Locating a crystal with a given shear modulus among crystals of space group P4/mmm

Among 8 crystals of space group P4/mmm, the one with a shear modulus of 17.7 GPa, within 2.0 GPa, is sought. The shear modulus is calculated for one candidate at a time, with r2SCAN in VASP.

Values of mean nearest-neighbour distance from earlier calculations are available for all candidates. They are shown here.

| candidate | mean nearest-neighbour distance (Å) |
|---|---|
| GeSnS2 | 2.8089 |
| ZrAl | 2.9901 |
| HgPbTe2 | 3.1644 |
| Li2IBr | 2.8666 |
| CdCoO2 | 2.2324 |
| Zr2CO | 2.3156 |
| HfTaSi2 | 2.6092 |
| CaCdO2 | 2.3763 |

Earlier results for crystals of space group P4/mmm show that those with a larger mean nearest-neighbour distance mostly have a lower shear modulus. This is used to guide the choice.

1. The first candidate is CaCdO2. Its shear modulus comes out as 69.6 GPa.
2. The value is too high. The next candidate, GeSnS2, has a larger mean nearest-neighbour distance (2.8089 Å). For it, 35.5 GPa is obtained.
3. From a straight line through the last two results, about 3.0347 Å is expected for the mean nearest-neighbour distance. ZrAl is nearest among those left, with 2.9901 Å. It gives 60.8 GPa.
4. The result for ZrAl moved away from the target. This goes against the rule of thumb. So the mean nearest-neighbour distance is not all that counts. The search is continued. Since the value is too high, we move to HgPbTe2, which has a larger mean nearest-neighbour distance (3.1644 Å). The result is 15.8 GPa.

HgPbTe2 gives 15.8 GPa. This meets the target of 17.7 GPa. The search took four runs.